The strain along [110] under uniaxial stress at which Cu3AsS4 (P-43m) reaches a set transverse strain

Runs with PET-OMat-S in UPET are used to find the strain along [110] under uniaxial stress at which Cu3AsS4 (P-43m) reaches a transverse strain of -0.319 %. A deviation of up to 0.070 % is accepted. Calculations are available only at -2, -1, +1 and +2 %.

Run 1 is at -2 % and gives 0.629 %.
A result that is too high calls for a change of setting. The change is chosen because a crystal that is stretched in one direction usually shrinks across it. -1 % is taken next. It yields 0.309 %.
A linear estimate gives about +1.0 %. The run is made at +1 %, as close as the settings allow. The result is -0.347 %.
The target of -0.319 % is reached within the tolerance. The search ends after three runs.